Biaxial strain in the (0001) plane and the volume per atom of ScFeBi2O6 (R3)

For ScFeBi2O6 (R3), the aim is a volume per atom of 13.78 Å³ within 0.05 Å³, reached by varying the biaxial strain in the (0001) plane. The runs use PET-OMat-S in UPET. Calculations are available only at the settings -2.4, -1.2, 0, +1.2 and +2.4 %.

At 0 %, the initial run gives 13.46 Å³.

The value obtained so far is too low. Since stretching a crystal usually gives it more volume, the next run uses +1.2 %, which gives 13.69 Å³.

Continuing in the same direction, the next run at +2.4 % gives 13.94 Å³.

No available setting meets the target within the tolerance. The target of 13.78 Å³ lies between the results for the neighbouring settings +1.2 % and +2.4 %, but neither result is close enough. The nearest is +1.2 %, with 13.69 Å³, and a linear interpolation between the two reaches the target at about +1.6 %.